Target: a change in volume per atom of 4.0 %, within 0.1 %. Candidates: 9 bismuth-doped crystals. Method: HSE06 in the unnamed code, one candidate per run. Earlier calculations give the distance to the site's neighbours of each candidate:

\begin{tabular}{lrrr}
\hline
candidate & crystal structure & defect & mean distance to neighbours (Å) \\
\hline
CaAl2O4 & P2\_1/m & Bi-doped, cell of 28 atoms & 2.5939 \\
NbTe2 & C2/m & Bi-doped, cell of 27 atoms & 2.9259 \\
W2B & I4/mcm & Bi-doped, cell of 24 atoms & 2.8512 \\
NbC & rock salt & Bi-doped, cell of 32 atoms & 2.3303 \\
IrSn2 & fluorite & Bi-doped, cell of 24 atoms & 2.8047 \\
CaRuPb2O6 & R-3 & Bi-doped, cell of 30 atoms & 2.3560 \\
ScVO4 & I4\_1/a & Bi-doped, cell of 24 atoms & 1.9815 \\
SrTiO3 & I4/mcm & Bi-doped, cell of 40 atoms & 2.1315 \\
Hf2CN4 & P-3m1 & Bi-doped, cell of 28 atoms & 2.2047 \\
\hline
\end{tabular}

For bismuth-doped crystals, earlier results link a larger distance to the site's neighbours to a smaller change in volume per atom in most cases. Candidates are chosen with this in mind.

For Bi-doped NbTe2, the first candidate, the change in volume per atom is −0.4 %. Below target, so the next candidate is Bi-doped ScVO4, with a smaller distance to the site's neighbours of 1.9815 Å. It gives 4.0 %. With this result inside the tolerance, the crystal is identified and the search is complete after two runs.